**A crystal with a chosen bulk modulus among crystals of space group R32**

The task in this entry is to find, among 12 crystals of space group R32, one whose bulk modulus is 91.4 GPa within 8.0 GPa. Each candidate is calculated separately with PET-MAD-S 1.6 in UPET 0.3.1.

For each candidate, the table gives its volume per atom from earlier calculations.

| candidate | volume per atom (Å³) |
|---|---|
| Zr2CdHgS6 | 22.6 |
| NaLiMo2O6 | 10.8 |
| Zr3Mo3Bi2 | 19.6 |
| Lu2Mg | 26.5 |
| TiNb5N6 | 10.5 |
| Ti3W3Sb2 | 16.7 |
| VW2N3 | 9.7 |
| Zr3TeS2 | 20.2 |
| Ru11W | 13.7 |
| Ba2SrPt3Sb3 | 29.0 |
| GaInS3 | 20.2 |
| TaNb2N3 | 10.9 |

Among crystals of space group R32, a larger volume per atom has mostly gone with a lower bulk modulus in earlier results. I let this guide which candidate to try.

1. Beginning with Zr3Mo3Bi2, I get 147.4 GPa.
2. Since the result lies above the target, I choose a candidate with a larger volume per atom. It is Zr2CdHgS6 (22.6 Å³), and the result is 88.9 GPa.

With this result the crystal matches the target, and I stop.